This entry tracks a search over thickness of a film with (001) faces for SrS (rock salt). The target is an electron affinity of 2.114 eV within 0.007 eV, and each run uses PBEsol in GPAW. Of all possible settings, only 9, 12, 14.9 and 17.9 Å can be used in a run.

The search starts at 14.9 Å, which gives 2.233 eV. That is too high, and one run does not show which way to move, so a second run goes at 17.9 Å. It gives 2.260 eV. The last step moved away from the target, so the search turns to 12 Å on the opposite side, with 2.194 eV. The value moved toward the target without reaching it. A run further along, at 9 Å, returns 2.116 eV. That is within tolerance, so the search stops here.